Goal: a mean nearest-neighbour distance of 2.4592 Å for SiSn (P-6m2), within 0.0010 Å, set by biaxial strain in the (0001) plane. All runs are r2SCAN calculations in VASP 6.6.1. The answer must come from runs at -2.4, -1.6, -0.8 and 0 %, since these are the only settings that can be computed.

The first run, at 0 %, gives 2.4853 Å. The value is too high. Since stretching a crystal usually moves its atoms apart, the next run uses -0.8 %, which gives 2.4767 Å. A straight-line estimate gives about -2.43 %. The nearest setting, -2.4 %, yields 2.4596 Å. This is close enough to 2.4592 Å. The search is complete.